# The biaxial strain in the (10-10) plane at which KIn9CoNi (P-6m2) reaches a target mean nearest-neighbour distance

The question here is which biaxial strain in the (10-10) plane sets the mean nearest-neighbour distance of KIn9CoNi (P-6m2) to 2.7570 Å, within 0.0020 Å, and we answer it with PBEsol calculations in Quantum ESPRESSO. Only the settings -2.4, -1.2, 0, +1.2 and +2.4 % are open to calculation.

A first calculation at 0 % gives 2.7698 Å.

So far the result is too high, and stretching a crystal usually moves its atoms apart. The search therefore continues with -2.4 % and obtains 2.7469 Å.

A linear estimate from the last two runs places the target near -1.3 %. We run at -1.2 %, the closest setting available, and obtain 2.7577 Å.

The value falls within the tolerance, and the search concludes here.

The runs described so far appear in the following table in the order of their completion.

```
strain (%)  mean nearest-neighbour distance (Å)
0                                        2.7698
-2.4                                     2.7469
-1.2                                     2.7577
```